This section determines, by calculation with PBE+D3(BJ) in VASP 6.6.1, the pressure that gives InAuI4 (C2/m) a lattice parameter a of 13.00 Å to within 0.04 Å. At settings other than 0, 1, 2, 3 and 4 GPa, no runs could be done.

A first run is made at 0 GPa. It gives 13.66 Å. It is known that pressure usually shortens the lattice parameters. With the current value too high, the search therefore moves to 1 GPa, where the result is 13.34 Å. Drawing a straight line through the two most recent results gives an estimate of about 2.1 GPa. At the nearest available setting, 2 GPa, the value is 13.14 Å. A straight line through the last two runs reaches the target at about 2.7 GPa. The nearest available setting is 3 GPa, which gives 13.01 Å. This lies within the tolerance, and the search ends after four runs.